Exercise: screening crystals that contain antimony for a target degree of spin polarisation near the Fermi level

We are given 12 crystals that contain antimony. We look for one whose degree of spin polarisation near the Fermi level equals 31 % to within 3 %. Each candidate is calculated separately with PBEsol in SIESTA. The mean atomic mass of each candidate is already known. It is listed below.

```
candidate              mean atomic mass (u)
Mn2CdNiSb2 (R3m)                         87
MnNiSb (half-Heusler)                    78
Mn3Cu3Sb2P (P3m1)                        70
BaMnSb2 (I4/mmm)                        109
VPb2SbO6 (Pmm2)                          68
Cr2SbTe (P-6m2)                          88
Mn3Cu3BiSb2 (P3m1)                       90
FeNiSb (P-62m)                           79
CoSbO4 (I-4m2)                           41
LaFe2SbO6 (R3)                           47
FeRuSb2O6 (C2/m)                         50
AlFeSb2O6 (C2/m)                         42
```

For crystals that contain antimony, earlier results link the mean atomic mass to the degree of spin polarisation near the Fermi level. A higher mean atomic mass mostly comes with a lower degree of spin polarisation near the Fermi level. The search follows this trend.

1. A first calculation for MnNiSb yields a degree of spin polarisation near the Fermi level of 98 %.
2. Too high. Next comes BaMnSb2, with a higher mean atomic mass of 109 u. It yields 4 %.
3. The result falls short of the target. The next candidate should have a lower mean atomic mass. We take Mn3Cu3BiSb2, whose mean atomic mass is 90 u, and obtain 30 %.

The value matches the target within the tolerance. This crystal is the one sought, found after three runs.